Biaxial strain in the (110) plane required for a chosen mean nearest-neighbour distance in KLaSn2O6 (P4/mmm)

Target: a mean nearest-neighbour distance of 2.164 Å for KLaSn2O6 (P4/mmm), to within 0.001 Å, by varying the biaxial strain in the (110) plane. Calculations were done with LDA in Quantum ESPRESSO 7.5. Calculations can only be run at the following settings: 0, +0.5, +1 and +1.5 %.

A first calculation at +1.5 % yields 2.177 Å. Stretching a crystal usually moves its atoms apart, as is well established. With the value too high, the search moves to +0.5 % and obtains 2.168 Å. Linearly, the target should lie near +0.06 %. The closest setting available is 0 %, and it gives 2.164 Å. Close enough to 2.164 Å, so the search is complete.